Search over biaxial strain in the (001) plane for a chosen in-plane stress of Li2PbAsN (P4/mmm)

optB88-vdW calculations in SIESTA are used to find the biaxial strain in the (001) plane at which Li2PbAsN (P4/mmm) has an in-plane stress of 1.41 GPa, to within 0.10 GPa. Only the settings -1, -0.5, +0.5 and +1 % are open for runs.

First run at -0.5 %: -0.75 GPa. The last result is too low, and more stretching needs more tensile stress. The next run therefore uses +1 % and gives 1.35 GPa. This meets the target within the tolerance, and no further runs are needed.